Target: a Young's modulus of 61 GPa, within 8 GPa. The candidates are 11 crystals that contain indium. Their Young's modulus is calculated one by one with LDA in Quantum ESPRESSO.

Earlier calculations give the volume per atom of each candidate. The table lists them.

```
candidate,volume per atom (Å³)
InN (zinc blende),15.05
InCuO2 (P6_3/mmc),13.11
YSc2InN4 (Pmm2),12.01
LaIn (CsCl type),28.61
YAlIn2N4 (P2/m),11.77
InN (rock salt),12.17
LiIn2Rh (Heusler),15.92
GaInO3 (R3c),10.68
In3AsP2 (I-4m2),25.55
ScInCu2O4 (P-3m1),12.62
TiInAg2 (Heusler),16.89
```

Earlier results cover crystals that contain indium. In them, a lower Young's modulus usually accompanies a larger volume per atom. That trend guides which candidate comes next.

A first calculation for In3AsP2 gives 83 GPa. Too high. The next pick is LaIn, whose volume per atom is larger, at 28.61 Å³. The result is 58 GPa. This is the crystal sought. The search is complete.